At what pressure does the mean nearest-neighbour distance of AlGaIn2O6 (R3) come to 1.933 Å, within 0.001 Å? Calculations with MACE-MPA-0+D3(BJ) in MACE 0.3.16 will settle this. The calculations are limited to a fixed set of settings, namely 0, 2.5, 5, 7.5 and 10 GPa, and no values in between are available.

The first run, at 0 GPa, gives 1.962 Å. The value so far is too high. Since pressure usually brings the atoms closer together, the next setting should lie on the side this indicates, and so we take 2.5 GPa, which gives 1.954 Å. Treating the last two runs as lying on a straight line, the target falls at about 9.1 GPa. At 10 GPa, the nearest available setting, we find 1.933 Å. That meets the tolerance, and we can stop after three runs.

In order of execution, the runs discussed so far are summarised below.

| pressure (GPa) | mean nearest-neighbour distance (Å) |
|---|---|
| 0 | 1.962 |
| 2.5 | 1.954 |
| 10 | 1.933 |